Candidates for a given density from crystals of space group P3m1 that contain carbon

Among 8 crystals of space group P3m1 that contain carbon, which one has a density of 5.22 g/cm³? The tolerance is 0.10 g/cm³. Candidates are calculated one after another with rev-vdW-DF2 in VASP.

The table below lists the mean atomic mass of each candidate, which is already known.

```
candidate   mean atomic mass (u)
Si5Ge3PbC3                 50.13
Si7PbC4                    37.65
B2CS                       16.42
Si3GeSnC3                  38.95
GePb2C                    124.76
SiGePbC                    79.98
TiSi5SnC5                  30.59
TiSi3C4                    22.52
```

The choice of candidates follows a trend seen in earlier results for crystals of space group P3m1 that contain carbon. In these, a higher mean atomic mass usually comes with a higher density.

We start with Si7PbC4. The calculation gives 4.38 g/cm³. The value is below the target. The next candidate needs a higher mean atomic mass. Si5Ge3PbC3 has 50.13 u and gives 5.22 g/cm³. This crystal meets the requirement. The search ends after two runs.